# The density of crystals that contain zinc and the choice of a suitable crystal

Using PBE in VASP 6.6.1, the density is calculated for one candidate after another, in order to find which of 16 crystals that contain zinc reaches 4.531 g/cm³ within 0.200 g/cm³.

Already known for all candidates is the mean atomic mass, listed in the table below.

\begin{tabular}{lrr}
\hline
candidate & structure & mean atomic mass (u) \\
\hline
ZrVZn & Imma & 69 \\
ZnSnSeS & P3m1 & 74 \\
Zn7Te5Se2 & R3m & 90 \\
ZnAl13Co2 & Amm2 & 33 \\
Mg2ZnTl & F-43m & 80 \\
Mg3Zn2Cd3Se3S5 & Cm & 59 \\
MgZnGeO4 & C2/m & 32 \\
Mg2Zn3S5 & R3m & 41 \\
ZnPt3 & Cu3Au type & 163 \\
Zn3InAs2P & P-6m2 & 70 \\
Lu2Zn3In3 & Pmm2 & 111 \\
Zn4TeSeS2 & P-4m2 & 67 \\
ZnCdGeO4 & Pmma & 45 \\
ZnGeO3 & C2/c & 37 \\
ZnAl2GeC & P3m1 & 41 \\
MgZnTe2 & Pmn2\_1 & 86 \\
\hline
\end{tabular}

Since earlier results for crystals that contain zinc show that a higher mean atomic mass mostly accompanies a higher density, this relation serves as a guide in choosing among the candidates.

1. Starting with Zn4TeSeS2, the calculated density is 4.761 g/cm³.
2. Since the value is too high, a candidate with a lower mean atomic mass is chosen, namely ZnCdGeO4 (45 u). The calculation gives 6.091 g/cm³.
3. The rule of thumb fails for ZnCdGeO4, whose result moved away from the target. The mean atomic mass is thus not decisive on its own, and further candidates are calculated. As the value exceeds the target, the next candidate should have a lower mean atomic mass. This is MgZnGeO4, at 32 u, which gives 4.657 g/cm³.

As this agrees with the target value of 4.531 g/cm³ within the tolerance, this crystal is the one sought.